The task is to identify which of 12 crystals that contain titanium has a maximum zone-centre phonon frequency without LO shift of 275 cm⁻¹ within 20 cm⁻¹. Candidates are calculated one after another with PET-OMAD-S, using UPET.

The candidates are listed below together with their mean atomic masses, which are known in advance.

```
candidate,structure,mean atomic mass (u)
Ti2VMoN2,Imm2,45
Ti3Mo5CN7,Cm,46
BaTiO3,cubic perovskite,47
ZrTi3Si4,Pmm2,43
TiVGe4,F222,65
Ti3TaSi4,Pmmm,55
HfTi2N3,Immm,53
Ti6C5N,C2/m,30
TiWN,Cm,82
Ti4Mo4C5,Cm,49
TiTaMo2,Pmmm,105
Ti2RuMo,P4/mmm,73
```

The choice of the next candidate was guided by earlier results for crystals that contain titanium, according to which the maximum zone-centre phonon frequency without LO shift mostly falls as the mean atomic mass rises.

For Ti2RuMo, the first candidate, the maximum zone-centre phonon frequency without LO shift is calculated to be 318 cm⁻¹. Since the value is too high, the search moves to a higher mean atomic mass. For TiWN, with 82 u, 641 cm⁻¹ is obtained. Contrary to the expected trend, the value for TiWN lies further from the target. This shows that the mean atomic mass is not the only relevant factor, and further candidates are calculated. As the value exceeds the target, a candidate with a higher mean atomic mass is chosen, namely TiTaMo2 (105 u), which yields 288 cm⁻¹. This crystal is thus the one sought, and no further candidates were calculated. In total, three runs were made.